# Search among crystals that contain tin for a chosen band gap

The target is a band gap of 3.54 eV, with a tolerance of 0.07 eV. The candidates are 8 crystals that contain tin. The band gap comes from SCAN calculations in VASP 6.6.1, one crystal at a time. The crystal structures had been relaxed with PBEsol before these calculations.

For all candidates, the mean atomic mass is known in advance. It is listed here.

```
candidate       structure  mean atomic mass (u)
Hf3Sn3N8             Imm2                    72
SnSb            rock salt                   120
BaGe3SnO9           P-6c2                    44
Zn2Cd2GeSn3O12         R3                    49
Zr2Hf3SnO2             C2                   109
SnS                  Cmcm                    75
Zr10Sn7             P-31m                   103
NbSnS4               Cmmm                    57
```

Earlier results for crystals that contain tin show that a higher mean atomic mass mostly goes with a smaller band gap. This guides the choice of candidates. The search starts with NbSnS4. The result is 0.00 eV. The result is below the target. The next candidate should have a lower mean atomic mass. BaGe3SnO9, at 44 u, gives 3.52 eV. This crystal is the match. The search took two runs.